Iridium-doped crystals screened for a target maximum gap near the Fermi level

A crystal with a maximum gap near the Fermi level of 3.4 eV (tolerance 0.1 eV) is sought among 10 iridium-doped crystals. Each candidate is calculated in turn, using r2SCAN in the unnamed code. Earlier calculations give the change in volume per atom of all candidates. They are collected in the following table.

```
candidate   crystal structure                      defect  change in volume (%)
SnS2                    Fd-3m  Ir-doped, cell of 24 atoms                -1.155
MoO3                   P2_1/c  Ir-doped, cell of 32 atoms                -2.988
InGaZnO4                  R3m  Ir-doped, cell of 49 atoms                -0.821
GaCuSe2                 I-42d  Ir-doped, cell of 32 atoms                -0.461
CdAs2                  I4_122  Ir-doped, cell of 24 atoms                -2.713
Al2O3                    R-3c  Ir-doped, cell of 40 atoms                 2.066
ZnTe              zinc blende  Ir-doped, cell of 32 atoms                -0.196
RuP4                      P-1  Ir-doped, cell of 30 atoms                 0.269
SiO2                   rutile  Ir-doped, cell of 48 atoms                 2.440
Cu2ZnSnSe4                I-4  Ir-doped, cell of 32 atoms                -2.085
```

For iridium-doped crystals, a larger change in volume per atom has mostly been found together with a larger maximum gap near the Fermi level in earlier results. The next candidate was selected on this basis.

Ir-doped ZnTe is calculated first: 0.5 eV.

The value falls short of the target. A larger change in volume per atom is chosen, that of Ir-doped SiO2 (2.440 %), giving 3.4 eV.

The crystal sought is therefore this one. No further candidates were examined.